**Which strain along [001] under uniaxial stress sets the density of SiO2 (P4_12_12) to a given value**

The aim is the strain along [001] under uniaxial stress at which SiO2 (P4_12_12) has a density of 2.218 g/cm³ (tolerance 0.004 g/cm³). Runs were done with PBEsol in the unnamed plane-wave code. The setting can only take the values 0, +1, +2 and +3 %.

The initial calculation at 0 % gives 2.247 g/cm³.

The value so far is too high. Since stretching a crystal usually lowers its density, the next setting to try is +1 %, which gives 2.218 g/cm³.

That is close enough to 2.218 g/cm³ to be within the tolerance, so no further runs are needed.